## Adjusting pressure to reach a chosen Drude plasma energy in Cu (fcc)

Question: at which pressure does the Drude plasma energy of Cu (fcc) reach 9.103 eV, within 0.005 eV? Calculations with PBEsol in the unnamed plane-wave code are used to find out. Runs can be done only at 0, 1.5, 3 and 4.5 GPa.

Beginning with 0 GPa, the value comes out at 9.067 eV.

Too low on the first run, which already used an extreme setting. The remaining choices all lie on one side. Trying 1.5 GPa: 9.104 eV.

Target reached, and the search ends after two runs.